Calculations with LDA in Quantum ESPRESSO were used to find which of 10 crystals of space group Pmm2 that contain nitrogen has a mean nearest-neighbour distance of 1.73 Å, within 0.02 Å. We calculated one candidate at a time.

The following table lists the mean atomic mass, which is known for every candidate.

| candidate | mean atomic mass (u) |
|---|---|
| WMoN2 | 77 |
| Al2B2PN3 | 19 |
| Sc2AlInN4 | 36 |
| B4As2PN | 30 |
| CrMoN2 | 44 |
| TiWN2 | 65 |
| Al2Ga2PN3 | 33 |
| ZrWN2 | 76 |
| Al2In2PN3 | 45 |
| VWN2 | 66 |

The search is guided by a trend seen in earlier results for crystals of space group Pmm2 that contain nitrogen. In these, a higher mean atomic mass is mostly accompanied by a larger mean nearest-neighbour distance.

We started with Sc2AlInN4, which gave 2.15 Å.

The last result exceeded the target. We therefore moved to a lower mean atomic mass and calculated Al2B2PN3 (19 u), obtaining 1.73 Å.

It is therefore the crystal that was looked for. The search required two runs.